**Finding the pressure that gives AlBiO3 (cubic perovskite) a set lattice parameter a**

Find, with PBEsol+D3 in SIESTA 5.4.2, the pressure that gives AlBiO3 (cubic perovskite) a lattice parameter a of 3.7112 Å within 0.0050 Å. The available settings are 0, 2.5, 5 and 10 GPa, and no others.

The run at 5 GPa comes out at 3.7253 Å.

Value too high. Since pressure usually shortens the lattice parameters, next: 10 GPa, giving 3.6992 Å. Between neighbouring settings 5 GPa and 10 GPa the result passes 3.7112 Å without coming within the tolerance. Best: 10 GPa, 3.6992 Å. Interpolated estimate: about 7.7 GPa.